Which strain along [111] under uniaxial stress brings the uniaxial stress of CaSn3 (Cu3Au type) to 0.9 GPa, give or take 0.2 GPa? Runs with PBEsol in GPAW 26.7.0 settle it. The available runs cover -2.4, -1.2, +1.2 and +2.4 % and nothing in between.

We start at -2.4 % and obtain -2.1 GPa. The value so far is too low. Since more stretching needs more tensile stress, the next setting to try is -1.2 %, which gives -1.0 GPa. The last two results, joined by a straight line, suggest about +0.9 %. At +1.2 %, the nearest setting on offer, the value is 1.0 GPa. The value meets the target of 0.9 GPa within the tolerance. The search is complete after three runs.

The following table collects each run described so far, from first to last.

```json
[
  {"strain (%)": -2.4, "uniaxial stress (GPa)": -2.1},
  {"strain (%)": -1.2, "uniaxial stress (GPa)": -1.0},
  {"strain (%)": 1.2, "uniaxial stress (GPa)": 1.0}
]
```